Here the question is which of 12 films that contain zirconium has an electron affinity of 1.75 eV, within 0.10 eV. To answer it, I calculate the electron affinity with HSE06@PBE in GPAW, one crystal at a time. All structures come from an earlier relaxation with PBE. For each candidate, the band gap is known from earlier calculations and is given here.

```
candidate       crystal structure                     film  band gap (eV)
ZrHfO4(100)                  Pmmn                    7.2 Å          5.477
Sr2ZrSnO6(100)               I4/m                    5.8 Å          4.527
ZrSiO4(110)                 F-43m                    8.8 Å          2.783
Zr2WO6(010)                     –    8 Å, W at the surface          2.748
Zr2SnO6(010)                    –   8 Å, Sn at the surface          3.258
ZrHfSO3(010)                    –   10 Å, S at the surface          3.707
Zr2SO3(010)                     –   10 Å, S at the surface          3.604
ZrSiC2(10-10)              P6_3mc                    8.8 Å          1.258
ZrGeSO3(001)                    –   11 Å, S at the surface          2.353
Zr2SeO3(010)                    –  10 Å, Se at the surface          3.024
Zr2SiSnO8(100)              I-4m2                    3.4 Å          4.078
Li2ZrO3(010)                 C2/c                   13.6 Å          4.838
```

For films that contain zirconium, earlier results suggest that the electron affinity is mostly smaller where the band gap is larger. I let this guide the search.

For Zr2SiSnO8(100), the first crystal I calculate, the result is 3.79 eV. To bring the value down, I go to a crystal with a larger band gap: ZrHfO4(100) (5.477 eV). It gives 1.70 eV. So this is the crystal the search was after, and I stop here.